Selecting crystals of space group Pmmn by their density of states near the Fermi level

The aim was to find which of 8 crystals of space group Pmmn has a density of states near the Fermi level of 0.52 states/eV per atom, within 0.02 states/eV per atom. Candidates were calculated one after another using PBE+D3(BJ) in VASP 6.6.1. The mean atomic mass of each candidate is already known and is listed below.

| candidate | mean atomic mass (u) |
|---|---|
| TiClO | 33 |
| CuSe | 71 |
| CdSnSbI | 120 |
| VClO | 34 |
| TiPBr | 53 |
| VBrO | 49 |
| TiBrO | 48 |
| CuBiSe2 | 108 |

Earlier results for crystals of space group Pmmn show that those with a higher mean atomic mass mostly have a lower density of states near the Fermi level. This trend guides the choice of candidates.

For the first candidate, VClO, the density of states near the Fermi level came out as 0.74 states/eV per atom.

Since the value was above the target, we chose a crystal with a higher mean atomic mass. The choice was CuSe, at 71 u, which gave 0.48 states/eV per atom.

To raise the result, the next candidate needed a lower mean atomic mass. TiPBr, with 53 u, gave 0.21 states/eV per atom.

The value for TiPBr moved away from the target, which the rule of thumb did not predict. Other factors besides the mean atomic mass are involved. Since the value was below the target, we chose a crystal with a lower mean atomic mass. The choice was TiBrO, at 48 u, which gave 0.53 states/eV per atom.

It is therefore the crystal that was looked for. The search required four runs.